### Searching among crystals that contain aluminium for a crystal with a chosen effective hole mass

Among 16 crystals that contain aluminium, one with an effective hole mass of 1.664 mₑ within 0.090 mₑ is sought. The calculations use mBJ in VASP, one candidate at a time. As input, the calculations used structures previously relaxed with r2SCAN.

Each candidate's band gap, taken from earlier calculations, appears in the following table.

```
candidate    structure  band gap (eV)
Sc3Al3GaBN8         Pm           3.30
Y2AlN3            Immm           1.55
Sc2Al3B3N8          Pm           3.13
BaHfAl2O6       P4/mmm           3.35
Al4As3P            R3m           2.12
TaAlPb2O6         Pmm2           2.40
AlInSe3            R-3           1.02
ZrAl2O5           Cmcm           5.82
YAlO3             R-3c           6.10
Al3CuAs2Se2      P-4m2           1.58
CaHfAl2O6        I-42m           4.74
Sc6AlGa3N10       Amm2           1.42
CaAlSbO         P6_3mc           1.92
LuAl2InO6           R3           4.76
Al2SbAs          P-4m2           1.39
Al4Ga2As3P3         Pm           2.03
```

Among crystals that contain aluminium, a larger band gap has mostly gone with a larger effective hole mass in earlier results, and the choice here follows this.

For the first candidate, BaHfAl2O6, the effective hole mass comes out at 2.453 mₑ. Since the result is too high, Al3CuAs2Se2 is chosen next for its smaller band gap of 1.58 eV, and it gives 0.706 mₑ. Next, TaAlPb2O6 is chosen, since its band gap of 2.40 eV lies nearest to the 2.55 eV given by a straight line through the last two results. It gives 0.604 mₑ. This moved away from the target. Clearly band gap is not the only factor, as TaAlPb2O6 shows, and the search continues. Since the result is too low, Sc3Al3GaBN8 is chosen next for its larger band gap of 3.30 eV, and it gives 1.628 mₑ. Being within the tolerance, this crystal concludes the search.